**Tuning the mean nearest-neighbour distance of Sc4AlN5 (C2/m) through the biaxial strain in the (010) plane**

We now ask at which biaxial strain in the (010) plane the mean nearest-neighbour distance of Sc4AlN5 (C2/m) reaches 2.16 Å, to within 0.01 Å, and we answer this with calculations using PBE in VASP 6.6.1. The calculations, however, can be carried out only at -1.5, 0, +1.5 and +3 %, so any answer has to come from among these settings.

We begin at 0 %, where the calculation yields 2.19 Å. So far the result is too high. Physics tells us that stretching a crystal usually moves its atoms apart, and following that hint we move to -1.5 %, where the value comes out at 2.17 Å. This meets the target of 2.16 Å within the tolerance, which brings the search to an end.